# Strain along [001] under uniaxial stress required for a target volume per atom in ZrHfTi4N6 (C2/m)

The aim is the strain along [001] under uniaxial stress at which ZrHfTi4N6 (C2/m) has a volume per atom of 10.16 Å³, within 0.01 Å³. Runs with PBEsol in the unnamed plane-wave code are used to find it. The available settings are limited to 0, +0.8, +1.6 and +2.4 %.

At 0 %, the first result is 10.08 Å³. So far the value was too low. The next setting, +0.8 %, lies on the side indicated by the fact that stretching a crystal usually gives it more volume. Its result was 10.12 Å³. A straight line through the last two runs reaches the target at about +1.60 %. The nearest available setting, +1.6 %, gives 10.16 Å³. The target of 10.16 Å³ is met within the tolerance, and the search is complete.